## Determination of the biaxial strain in the (001) plane that yields a target strain normal to the plane in HfSiGe2O8 (Pm)

The question addressed here is at which biaxial strain in the (001) plane the strain normal to the plane of HfSiGe2O8 (Pm) reaches −1.66 %, within 0.20 %. It is answered by PBEsol calculations in the unnamed plane-wave code. Calculations can be carried out only at -1.6, -0.8, +0.8 and +1.6 %.

The search begins at −1.6 %, where the value is 1.75 %. The current value is too high. It is known that a crystal that is stretched in a plane usually gets thinner across it. The search therefore moves to +0.8 %, which yields −0.86 %. From a linear estimate based on the last two runs, the target lies at about +1.54 %. The next run is therefore made at +1.6 %, the nearest available setting, and gives −1.68 %. Since this is within the tolerance, the search terminates here, having required three runs.